To find the biaxial strain in the (0001) plane that brings the in-plane stress of Al2InN3 (P-3m1) to −8.69 GPa within 1.00 GPa, a series of PBE calculations was run in GPAW. Calculations are, however, available only at -2, -1, +1 and +2 %, so the answer must be drawn from these settings alone.

We begin at −1 %, which gives −5.66 GPa.

Because more stretching needs more tensile stress, a value that is too high indicates which side of the range to explore. The next run, at −2 %, yields −11.81 GPa. The available settings do not permit the target to be met. The results for −2 % and −1 %, which are neighbours, lie on either side of −8.69 GPa, yet each misses it by more than the tolerance. −1 % gives the closest value, −5.66 GPa. A straight line between the two results crosses the target at around −1.5 %.